A value of the strain along [1-100] under uniaxial stress is looked for at which the minimum direct gap of WMoTe2Se2 (P-6m2) lies within 0.004 eV of 0.598 eV. The calculations are done in VASP with LAK. Before these calculations, the crystal structures had been relaxed with rVV10. Calculations can be run only at the following settings: 0, +0.75, +1.5 and +2.25 %.

The first run is made at 0 %, and a value of 0.630 eV is obtained.
The search was started at an extreme setting, and the result came out too high. Only one direction is left open. With +1.5 %, the next run yields 0.569 eV.
The next setting is found with a straight line through the last two runs, which meets the target at about +0.79 %. At +0.75 %, the nearest setting available, a value of 0.598 eV is obtained.
The result is close enough to the target, 0.598 eV, and no further runs are needed. In total, three runs were made.